The aim is to find the biaxial strain in the (001) plane at which the volume per atom of Ta5Ge3 (I4/mcm) reaches 17.011 Å³, to within 0.020 Å³. Calculations with PBE in VASP are used for this. Only the following settings can be calculated: -1, -0.5, 0, +0.5 and +1 %.

Starting at 0 % gives 16.814 Å³. Current value: too low. As stretching a crystal usually gives it more volume, the search turns to +1 %, which returns 17.009 Å³. That is close enough to 17.011 Å³, and the search finishes here.